Tuning the volume per atom of Al2NiCu (P4/mmm) by biaxial strain in the (001) plane

Using Quantum ESPRESSO with PBEsol, we searched for the biaxial strain in the (001) plane that brought the volume per atom of Al2NiCu (P4/mmm) to 12.528 Å³, within a tolerance of 0.010 Å³. Only the settings 0, +1.2, +2.4 and +3.6 % were available for the calculations.

We started at +1.2 % and obtained 12.332 Å³.

The value obtained so far was too low. Since stretching a crystal usually gives it more volume, the search moved to +3.6 %, which gave 12.523 Å³. This met the target of 12.528 Å³ within the tolerance, completing the search after two runs.